We look for the share of Ag replaced by Hg that gives GaAgO2 (R-3m) a maximum gap near the Fermi level of 0.777 eV, within 0.040 eV, using r2SCAN calculations in VASP 6.6.1. Runs can only be set up at the following settings: 0, 7.69, 14.29 and 25 %.

The search begins at 25 %, which gives 0.304 eV. Since the starting setting was an extreme one and its result came out too low, the search can only move in one direction. Trying 14.29 % gives 0.474 eV. Right direction, but not far enough yet. A run at 7.69 % gives 0.803 eV. With this, the result is within the tolerance and we stop after three runs.